## Finding the strain along [11-20] under uniaxial stress for a set uniaxial stress in HfSiC2 (P6_3mc)

Here, PBEsol calculations in VASP 6.6.1 locate the strain along [11-20] under uniaxial stress that gives HfSiC2 (P6_3mc) a uniaxial stress of -3.4 GPa to within 0.7 GPa. Runs are possible at -3, -1.5, +1.5 and +3 % only.

A first run at +1.5 % returns 3.1 GPa. The current value is too high. It is known that more stretching needs more tensile stress. This points the search to -3 %, and the run there gives -7.6 GPa. The last two runs, joined by a straight line, point to about -1.2 %. The search takes -1.5 %, the nearest available, and obtains -3.6 GPa. The value falls within the tolerance of the target, which ends the search.